The strain along [010] under uniaxial stress at which Co2RhIr (Cm) attains a chosen volume per atom

We ask at which strain along [010] under uniaxial stress the volume per atom of Co2RhIr (Cm) reaches 12.62 Å³, within 0.02 Å³, and answer this with PET-OMat-S calculations in UPET. Runs are available at -2, -1, 0, +1 and +2 % and at no other settings.

Beginning at 0 %, we find 12.59 Å³. The value so far is too low. Since stretching a crystal usually gives it more volume, the next run moved to +2 %, which gave 12.74 Å³. The results at 0 % and +2 % lie on either side of the target, so +1 %, which lies between them, is the next setting to try. It gives 12.67 Å³. The search ends without a match. Settings 0 % and +1 % are neighbours, and their results bracket the target of 12.62 Å³ without either falling within the tolerance. The closest is 0 %, with 12.59 Å³. Interpolating linearly between them puts the target at roughly +0.4 %.